At which pressure does the product of resistivity and mean free path of Pt (fcc) equal 3.260 ×10⁻¹⁶ Ω m², within 0.008 ×10⁻¹⁶ Ω m²? LDA calculations in VASP 6.6.1 are used to answer this. Runs are available at 0, 5, 10 and 20 GPa and at no intermediate or further settings.

The run at 0 GPa is the first and gives 3.408 ×10⁻¹⁶ Ω m². The first run used a setting at one end of the available range, and the result was too high. Only settings on one side are therefore left, and 10 GPa was run next. It gave 3.322 ×10⁻¹⁶ Ω m². A linear estimate based on the last two runs gives 17.2 GPa. This is rounded to the nearest available setting, 20 GPa, which gives 3.257 ×10⁻¹⁶ Ω m². The result is within the tolerance, which ends the search. In total, three runs were needed.

All runs described above are summarised in the following table in chronological order.

```
pressure (GPa)  resistivity × mean free path (×10⁻¹⁶ Ω m²)
0                                                    3.408
10                                                   3.322
20                                                   3.257
```